**Which of the films with (11-20) faces has the wanted electron affinity**

I was looking for one among 14 films with (11-20) faces with an electron affinity of 3.104 eV, to within 0.070 eV. Each candidate was calculated in turn in Quantum ESPRESSO using LDA. The structures were not relaxed in these runs, as that had already been done with r2SCAN.

The band gap of each candidate was already known from earlier calculations:

| candidate | crystal structure | film | band gap (eV) |
|---|---|---|---|
| Cd2TeSe(11-20) | P3m1 | 8.9 Å | 1.35 |
| CaCuP(11-20) | P6_3/mmc | 8.0 Å | 0.69 |
| InAlN2(11-20) | R3m | 9.9 Å | 0.85 |
| Cd2TeS(11-20) | R3m | 8.7 Å | 1.26 |
| ScAl2InN4(11-20) | P3m1 | 8.3 Å | 1.44 |
| Al3AsPN(11-20) | P3m1 | 3.7 Å | 1.60 |
| GaHgSbTe(11-20) | R3m | 11.1 Å | 0.52 |
| MgScGaO4(11-20) | R3m | 4.9 Å | 2.98 |
| GeSnTeSe(11-20) | R3m | 10.5 Å | 0.54 |
| HgCdTe2(11-20) | P3m1 | 6.9 Å | 1.28 |
| Li2HCl(11-20) | R-3m | 11.6 Å | 3.42 |
| SiSn(11-20) | wurtzite | 8.5 Å, H-capped | 1.40 |
| Al2CO(11-20) | P-6m2 | 8.6 Å | 2.27 |
| ZnHgTeSe(11-20) | R3m | 8.6 Å | 0.85 |

Earlier results for films with (11-20) faces showed that those with a larger band gap mostly had a smaller electron affinity, so I used that to guide the choice.

First I calculated ScAl2InN4(11-20). Its electron affinity was 3.625 eV. Too high, so I moved to a larger band gap and tried Al2CO(11-20), whose band gap is 2.27 eV. The result was 3.080 eV. Since that was close enough to 3.104 eV, this crystal was the one sought.